Which thickness of a film with (11-20) faces gives ZrTaCN (R3m) the density of states near the Fermi level we want?

At which thickness of a film with (11-20) faces does the density of states near the Fermi level of ZrTaCN (R3m) reach 0.379 states/eV per atom, within 0.009 states/eV per atom? I answer this with PBE calculations in CP2K 2026.2. Runs are available at 4.8, 6.4, 8 and 9.6 Å and at no other setting.

I begin with 6.4 Å, which yields 0.427 states/eV per atom.

Too high, but from one point I do not know which way to move. A second run at 8 Å gives 0.384 states/eV per atom.

This meets the target of 0.379 states/eV per atom within the tolerance, and the search stops.